Which of 14 crystals that contain gallium has a transverse speed of sound of 2.825 km/s, within 0.070 km/s? The transverse speed of sound is calculated with PET-OMat-S in UPET, one candidate at a time. The mean nearest-neighbour distance of each candidate is known from earlier calculations and is listed below.

```
candidate	mean nearest-neighbour distance (Å)
ScGa3 (Cu3Au type)	2.9159
AlGa2As2N (Imm2)	2.2415
Ga7Sb6P (R3m)	2.6199
YSc8AlGa2N12 (C2/m)	2.1946
AlGa2Sb2P (Imm2)	2.5577
Ga5SbAs2P2 (I-4m2)	2.4704
Ga2BiAs (P3m1)	2.5784
NbGa2Ni9 (P4/mmm)	2.5262
Sc3Al3Ga2Pt (P-62m)	2.6824
GaIn5As3P3 (P3m1)	2.5780
Al2GaAsN2 (Imm2)	2.0261
Ga4SbAs2P (R3m)	2.4777
Al4Ga4Sb5As3 (P3m1)	2.5786
Ga2InAsP2 (Imm2)	2.4364
```

For crystals that contain gallium, earlier results suggest that a larger mean nearest-neighbour distance usually comes with a lower transverse speed of sound, so the choice follows that trend.

First, Ga4SbAs2P is calculated, with a transverse speed of sound of 2.680 km/s. The value is too low. Moving to a smaller mean nearest-neighbour distance, we calculate Ga2InAsP2, whose mean nearest-neighbour distance is 2.4364 Å, and obtain 2.863 km/s. The search ends here after two runs: this crystal meets the target.